Which of the crystals of space group Cm meets a target maximum zone-centre phonon frequency without LO shift

We look for the crystal among 10 crystals of space group Cm whose maximum zone-centre phonon frequency without LO shift is 785.80 cm⁻¹, within 20.00 cm⁻¹, and calculate the maximum zone-centre phonon frequency without LO shift of one candidate at a time with PBEsol in the unnamed code.

Earlier calculations give the volume per atom of each candidate, as the table below lists.

| candidate | volume per atom (Å³) |
|---|---|
| ZrHf2Pb3O9 | 14.335 |
| AlInBSb3 | 26.426 |
| AlInBAs3 | 20.817 |
| AlGaIn2AsN3 | 15.362 |
| Ga5InP6 | 20.918 |
| Al3In5As4P4 | 24.645 |
| WSnO5 | 12.740 |
| ZnAu2SnSe3S | 24.416 |
| AlInBP3 | 18.394 |
| ZnCdHg4Se6 | 27.511 |

For crystals of space group Cm, earlier results link a larger volume per atom to a lower maximum zone-centre phonon frequency without LO shift in most cases, and the search relies on this link.

A calculation for WSnO5, the first candidate, yields 914.11 cm⁻¹.

To bring the result down, the next candidate is AlGaIn2AsN3, whose volume per atom of 15.362 Å³ is larger. It gives 642.96 cm⁻¹.

The linear estimate from the two latest results points to a volume per atom near 13.981 Å³. The closest remaining candidate is ZrHf2Pb3O9, at 14.335 Å³, which yields 780.18 cm⁻¹.

With this result, the search has found the crystal it looks for.